Which of 8 crystals that contain silicon has a band gap of 0.409 eV, within 0.070 eV? To answer this, the band gap was calculated for one candidate at a time with r2SCAN in VASP 6.6.1. The mean atomic mass is already known for every candidate and is listed below.

```
candidate  structure  mean atomic mass (u)
CdSiTeC          R3m                 70.03
Si11Ge         P-4m2                 31.80
MgSi2           R-3m                 26.82
TaSiAs        P4/nmm                 94.65
Si5GeSn2       P-42m                 56.31
Y2Si2O7       P2_1/c                 31.45
Ti2SiGeO8       Immm                 27.04
Ag2SiSn       Pmn2_1                 90.63
```

The choice of candidates was guided by earlier results for crystals that contain silicon, in which those with a higher mean atomic mass mostly show a smaller band gap. The search opens with TaSiAs, whose band gap comes out at 0.000 eV. Since the value is below the target, the next choice is Ag2SiSn, whose mean atomic mass is lower at 90.63 u. The result is 0.000 eV. Below target. Next is CdSiTeC, chosen for its lower mean atomic mass (70.03 u), with the result 0.000 eV. Since the value falls short, a candidate with a lower mean atomic mass comes next. That is Si5GeSn2 (56.31 u), which gives 0.425 eV. The search thus ends with this crystal, which meets the target within the tolerance.